Which of 12 films that contain tin has a surface energy of 0.94 J/m², within 0.04 J/m²? We calculate the surface energy for one candidate at a time with CHGNet 0.3.0 in the chgnet package.

For each candidate, earlier calculations supply the mean nearest-neighbour distance, shown in the table that follows.

| candidate | crystal structure | film | mean nearest-neighbour distance (Å) |
|---|---|---|---|
| La2NiSnO6(010) | P2_1/c | 8.7 Å | 2.113 |
| SnSe(110) | rock salt | 6.3 Å | 2.909 |
| SnPbTeSe(11-20) | R3m | 6.6 Å | 2.904 |
| Mn3Sn(0001) | P6_3/mmc | 8.6 Å | 2.676 |
| Ag3Sn(100) | Pmmn | 9.6 Å | 2.936 |
| SrSnO3(001) | Pnma | 11.6 Å | 2.142 |
| WSn2(0001) | P6_222 | 5.0 Å | 2.695 |
| TiCo2Sn(110) | Heusler | 6.4 Å | 2.559 |
| Ni3Sn(111) | Cu3Au type | 4.2 Å | 2.473 |
| SnO2(100) | rutile | 14.5 Å | 2.069 |
| GeSn2C(100) | Pmn2_1 | 3.9 Å | 2.248 |
| MnNi2Sn(110) | Heusler | 8.6 Å | 2.507 |

Among films that contain tin, a larger mean nearest-neighbour distance mostly goes with a lower surface energy, according to earlier results. The search uses this to choose among the candidates.

The search begins with SrSnO3(001). Its surface energy comes out at 0.89 J/m². Too low, so we turn to La2NiSnO6(010), whose mean nearest-neighbour distance of 2.113 Å is smaller. It gives 0.79 J/m². The result for La2NiSnO6(010) moves away from the target, against the rule of thumb, so the mean nearest-neighbour distance does not decide the outcome alone. The search continues. Since the value is too low, the next choice is SnO2(100), with a smaller mean nearest-neighbour distance of 2.069 Å. The calculation returns 0.94 J/m². With 0.94 J/m², SnO2(100) falls within the tolerance, and the search stops after three runs.